The aim is to find the biaxial strain in the (0001) plane at which ZnSiN2 (P3m1) has a band gap of 1.359 eV, to within 0.020 eV. The runs use mBJ in VASP. Relaxation of the structures was done separately, with PBEsol. The available settings are -2, -1, 0, +1 and +2 %, and no others.

Run one is at -2 % and yields 1.532 eV. We started at the end of the range, and the result came out too high. That leaves settings on one side only. Next is 0 %, which gives 1.365 eV. Close enough to the target of 1.359 eV. The search ends after two runs.